**Tuning the density of ZrCrN2 (P4/mmm) by varying the biaxial strain in the (001) plane**

Runs with r2SCAN in VASP are to find the biaxial strain in the (001) plane at which the density of ZrCrN2 (P4/mmm) is 6.359 g/cm³, within 0.010 g/cm³. The settings are limited to 0, +0.75, +1.5 and +2.25 %.

The first setting, 0 %, gives 6.497 g/cm³.

The value is too high. Since stretching a crystal usually lowers its density, the next setting is +1.5 %, which gives 6.359 g/cm³.

This lies within tolerance. No further runs are needed.